# What pressure brings the density of In2Se3 (R3m) to a target value

Which pressure brings the density of In2Se3 (R3m) to 5.70 g/cm³, give or take 0.01 g/cm³? The calculations below, done with rev-vdW-DF2 in VASP 6.6.1, settle it. As for the grid, it covers 0, 0.5, 1 and 1.5 GPa and nothing in between, since no other settings could be run.

A first run at 1.5 GPa yields 5.78 g/cm³.

The value so far is too high. Since pressure raises the density, the next setting to try is 0.5 GPa, which gave 5.63 g/cm³.

A straight line through the last two runs reaches the target at about 0.97 GPa. The nearest available setting is 1 GPa, which gives 5.70 g/cm³.

Close enough: the result is within tolerance, and three runs were needed in total.